We have 10 crystals of three elements and want one with an effective hole mass of 0.460 mₑ, within 0.040 mₑ. The effective hole mass is calculated for one candidate at a time, with mBJ using VASP. The crystal structures were relaxed beforehand with LDA, a different method from the one used for these values. We begin with what is already known. Earlier calculations provide the minimum direct gap for every candidate, and these values are collected here.

| candidate | minimum direct gap (eV) |
|---|---|
| MgZn2S3 (Imm2) | 4.26 |
| Mg3Cd5O8 (Pm) | 1.93 |
| LiAlS2 (R-3m) | 4.08 |
| Hg3SeS2 (P3m1) | 0.34 |
| GeSnO3 (Amm2) | 4.14 |
| Sc3In2N5 (Immm) | 2.04 |
| LiAlO2 (R-3m) | 8.80 |
| MgZn4S5 (R3m) | 3.95 |
| SiSnC3 (R3m) | 0.52 |
| Al5GaN6 (P31m) | 5.10 |

For crystals of three elements, a larger minimum direct gap has mostly gone together with a larger effective hole mass in earlier results. We use this to decide which candidate to try.

The search starts with Hg3SeS2, which gives 0.147 mₑ.

Below the target: a larger minimum direct gap is needed, and Mg3Cd5O8, at 1.93 eV, gives 1.316 mₑ.

Joining the last two results with a straight line points to a minimum direct gap near 0.77 eV. The closest remaining candidate is SiSnC3, at 0.52 eV, which yields 0.443 mₑ.

This crystal therefore meets the target, and the search stops after three runs.